**Finding the biaxial strain in the (001) plane that gives Co3NiSi8 (I4/mmm) a chosen density**

The question here is which biaxial strain in the (001) plane brings the density of Co3NiSi8 (I4/mmm) to 4.939 g/cm³, with a tolerance of 0.008 g/cm³. The runs were done with PBE in GPAW. Runs are possible only at the following settings: -2, -1, 0, +1 and +2 %.

Our first run is at 0 %. It yields 4.907 g/cm³.
So far the result is too low, and stretching a crystal usually lowers its density. That points to -2 % as the next setting. It gives 4.978 g/cm³.
A straight line through the two latest results hits the target at about -0.9 %. The closest setting is -1 %, with a result of 4.944 g/cm³.
This is within the tolerance, so the search ends here.

The runs described above are listed here in the sequence in which they were done.

| strain (%) | density (g/cm³) |
|---|---|
| 0 | 4.907 |
| -2 | 4.978 |
| -1 | 4.944 |